Among 11 crystals that contain potassium, we search for one with a minimum direct gap of 6.46 eV within 0.20 eV, calculating each candidate separately with r2SCAN+D3(BJ) in GPAW 26.7.0. All geometries come from an earlier relaxation with PBE. We start from the mean atomic mass, which is known for all candidates:

<table>
<tr><th>candidate</th><th>structure</th><th>mean atomic mass (u)</th></tr>
<tr><td>K2SiF6</td><td>Fm-3m</td><td>24.5</td></tr>
<tr><td>KNa2S3</td><td>Amm2</td><td>30.2</td></tr>
<tr><td>K4LiAlF8</td><td>C2/m</td><td>24.4</td></tr>
<tr><td>K4LiInF8</td><td>C2/m</td><td>30.7</td></tr>
<tr><td>K6CdTe4</td><td>P6_3mc</td><td>77.9</td></tr>
<tr><td>K6HgTe4</td><td>P6_3mc</td><td>86.0</td></tr>
<tr><td>KNaO</td><td>half-Heusler</td><td>26.0</td></tr>
<tr><td>KAuS5</td><td>Ibam</td><td>56.6</td></tr>
<tr><td>RbKBi2O4</td><td>C2</td><td>75.8</td></tr>
<tr><td>K2CuAs</td><td>Cmcm</td><td>54.2</td></tr>
<tr><td>K4LiGaF8</td><td>C2/m</td><td>27.5</td></tr>
</table>

Earlier results for crystals that contain potassium show that those with a higher mean atomic mass mostly have a smaller minimum direct gap. This guides the choice of the next candidate.

1. The first candidate is K6HgTe4, whose minimum direct gap comes out as 1.67 eV.
2. As the value falls short of the target, the next candidate should have a lower mean atomic mass. This is KNa2S3, at 30.2 u, which gives 1.95 eV.
3. To bring the value up, the next candidate has a lower mean atomic mass: K4LiAlF8 (24.4 u). It returns 6.48 eV.

That result matches the target of 6.46 eV, and the search stops after three runs.